**Tuning the lattice parameter a of HfS2 (single layer) by share of Hf replaced by Sn**

At which share of Hf replaced by Sn does the lattice parameter a of HfS2 (single layer) come to 3.660 Å? The tolerance is 0.001 Å. Runs are done with PET-MAD-S 1.6+D3(BJ) in UPET. The choice is limited to 0, 25, 50, 75 and 100 %. Runs at other settings are not possible.

Starting point: 75 %. Result: 3.658 Å. Below target. With one point the trend is unknown, so 25 % is tried next. Result: 3.648 Å.

The value moved away from the target. 100 %, on the other side, gives 3.660 Å. This lies within the tolerance. The search ends.